Which of 10 point defects in crystals that contain cadmium has a change in volume per atom of −1.35 %, within 0.20 %? Candidates are calculated one at a time with HSE06 in the unnamed plane-wave code. Known distances to the site's neighbours of the candidates, taken from earlier calculations:

```
candidate   crystal structure                      defect  mean distance to neighbours (Å)
CdAg2SiS4              Pmn2_1  Sb-doped, cell of 32 atoms                           2.4833
CdGeAs2                 I-42d  Ag-doped, cell of 40 atoms                           2.5776
Cd2Sn2Sb3P                 C2                    8.33% Bi                           2.9709
CdCN2                    R-3m  Al-doped, cell of 32 atoms                           2.0448
MgCd5S6                  P3m1  Se-doped, cell of 36 atoms                           2.6352
Cd2SnO4                  Pbam  Ge-doped, cell of 28 atoms                           1.9454
ZnCd5Se2S4                 Cm  Br-doped, cell of 24 atoms                           2.8576
CdSnP2                  I-42d  Ge-doped, cell of 40 atoms                           2.3558
CdSnO3                   Pnma                    8.33% Se                           2.5188
GaCd2AgTe4              I-42m  Pb-doped, cell of 32 atoms                           2.9805
```

Within point defects in crystals that contain cadmium, earlier results mostly pair a larger distance to the site's neighbours with a larger change in volume per atom. The selection follows this.

Br-doped ZnCd5Se2S4 is calculated first and gives 3.66 %. The result lies above the target, so the search moves to a smaller distance to the site's neighbours. Ge-doped CdSnP2, at 2.3558 Å, gives −1.22 %. That matches the target within tolerance, and the search ends with this crystal.